## A crystal with a chosen formation energy among crystals of space group P3m1 that contain carbon

Which of these 9 crystals of space group P3m1 that contain carbon comes to a formation energy of 0.234 eV/atom, within 0.040 eV/atom? Each is calculated in turn with rev-vdW-DF2 using VASP. For each candidate, the mean nearest-neighbour distance is already known from previous calculations:

```json
[
  {"candidate": "VSi2SnC2", "mean nearest-neighbour distance (Å)": 2.0516},
  {"candidate": "PtSnPbC", "mean nearest-neighbour distance (Å)": 2.3738},
  {"candidate": "Si5GeC4", "mean nearest-neighbour distance (Å)": 1.9439},
  {"candidate": "V4Ge3Sn2C3", "mean nearest-neighbour distance (Å)": 2.2049},
  {"candidate": "Si4Ge2PbC3", "mean nearest-neighbour distance (Å)": 2.1058},
  {"candidate": "Ge2Sn5C5", "mean nearest-neighbour distance (Å)": 2.3045},
  {"candidate": "Si3GePb2C4", "mean nearest-neighbour distance (Å)": 2.0774},
  {"candidate": "Si3Sn2Pb2C3", "mean nearest-neighbour distance (Å)": 2.1865},
  {"candidate": "GePb5C4", "mean nearest-neighbour distance (Å)": 2.3589}
]
```

Earlier results for crystals of space group P3m1 that contain carbon show that those with a larger mean nearest-neighbour distance mostly have a higher formation energy. This guides the choice among the candidates.

The calculation for GePb5C4, the first candidate, gives 1.298 eV/atom. To lower the result, we choose VSi2SnC2, whose mean nearest-neighbour distance of 2.0516 Å is smaller. The calculation gives 0.230 eV/atom. This crystal is therefore the one sought, and the search ends after two runs.